### Screening crystals that contain sulfur by maximum zone-centre phonon frequency without LO shift

The aim is to find, among 13 crystals that contain sulfur, a crystal whose maximum zone-centre phonon frequency without LO shift is 1204 cm⁻¹ within 40 cm⁻¹. We use SevenNet-l3i5 in SevenNet 0.13.0 and calculate one candidate at a time.

Here are the volumes per atom of the candidates, from calculations done before.

```
candidate,structure,volume per atom (Å³)
Pb7SeS6,R3m,36.61
AlTlSeS,R3m,22.85
Si4Se7S,C2,26.98
Be2Hg2SeS3,P3m1,21.05
ZrSO5,Pnma,16.63
SnPbSeS,R3m,27.43
Sn4Se7S,C2,33.99
LiFeS2O8,C2/m,12.21
NaLiS2,P3m1,19.68
In2TeS,Fmmm,30.66
Sn5TeS4,I4/m,26.32
CeS,rock salt,22.94
Cu2HgSiTeSeS2,Cm,22.84
```

For crystals that contain sulfur, earlier results suggest that as the volume per atom rises, the maximum zone-centre phonon frequency without LO shift tends to fall. That helps in choosing which candidate to try.

For Si4Se7S, the first candidate, the maximum zone-centre phonon frequency without LO shift is 462 cm⁻¹. The result is below the target. Next is ZrSO5, with a smaller volume per atom of 16.63 Å³, which gives 1166 cm⁻¹. This crystal meets the target of 1204 cm⁻¹, so the search stops after two runs.